For SiGeSn (Cm), the share of Sn replaced by Pb giving a bulk modulus of 46 GPa within 1 GPa is located with MACE-MPA-0 calculations in MACE 0.3.16. Computations were restricted to 25, 50, 75 and 100 %.

A first run at 75 % gives 51 GPa. This is too high, and one run does not show which way to go, so a second run is made at 25 %. It gives 59 GPa. Reversing direction, the run at 100 % gives 46 GPa, as the last step had moved away from the target. The result matches the target of 46 GPa within tolerance, and no further runs are needed.

The table below gives every run in chronological order.

| share replaced (%) | bulk modulus (GPa) |
|---|---|
| 75 | 51 |
| 25 | 59 |
| 100 | 46 |